Target minimum optical phonon frequency for ZnGeN2 (R-3m): scan of biaxial strain in the (0001) plane

Which biaxial strain in the (0001) plane gives ZnGeN2 (R-3m) a minimum optical phonon frequency of 119 cm⁻¹ within 1 cm⁻¹? Runs with PET-MAD-S 1.6+D3(BJ) in UPET answer this. The available settings are limited to -3.6, -2.4, -1.2 and 0 %.

The first run, at 0 %, gives 108 cm⁻¹.

-2.4 % is tried next, as the first run, made at the outermost setting, came out too low and left settings on one side only. Result: 119 cm⁻¹.

The search is complete after two runs, as this result lies within tolerance.